The target is a lattice parameter c of 51.4881 Å ± 0.0100 Å for Si2GeC2 (R3m). The pressure is varied and each setting is evaluated with LDA in CP2K 2026.2. Calculations are available only at the following settings: 0, 0.5, 1 and 1.5 GPa.

The first run, at 0 GPa, gives 51.5816 Å.

The current value is too high. Since pressure usually shortens the lattice parameters, the next run uses 0.5 GPa and gives 51.4921 Å.

This agrees with the target within the tolerance. The search ends after two runs.